Task: find the biaxial strain in the (0001) plane at which SiO2 (P6_222) has a density of 2.362 g/cm³, give or take 0.005 g/cm³. Each run uses PET-OMAD-S in UPET. Runs are only possible at -2.4, -1.2, 0, +1.2 and +2.4 %.

At 0 %, the starting point, the value is 2.400 g/cm³. So far the value is too high. Since stretching a crystal usually lowers its density, the search moves to +1.2 %. The result is 2.378 g/cm³.

Fit a straight line to the last two points. It meets the target at about +2.1 %. So the next run is at +2.4 %, the nearest setting, and gives 2.359 g/cm³. That lies within the tolerance. The search is complete after three runs.

The following table gathers the runs just described. The order is that in which they were made.

```
strain (%)	density (g/cm³)
0	2.400
1.2	2.378
2.4	2.359
```